Determination of the biaxial strain in the (001) plane at which GeSnC14 (P-4m2) attains a specified volume per atom

At which biaxial strain in the (001) plane does the volume per atom of GeSnC14 (P-4m2) come to 7.422 Å³, to within 0.008 Å³? This is answered here by MACE-MPA-0 calculations using MACE. No settings other than -1, -0.5, 0, +0.5 and +1 % are available for runs.

At -0.5 %, a value of 7.345 Å³ is obtained. A value that is too low has been obtained up to this point. Given that stretching a crystal usually gives it more volume, the next run is made at 0 %. The result is 7.385 Å³.

A straight line through the last two runs reaches the target at about +0.46 %. The nearest available setting, +0.5 %, gives 7.425 Å³. The target of 7.422 Å³ is thus reached within the tolerance, and the search ends here.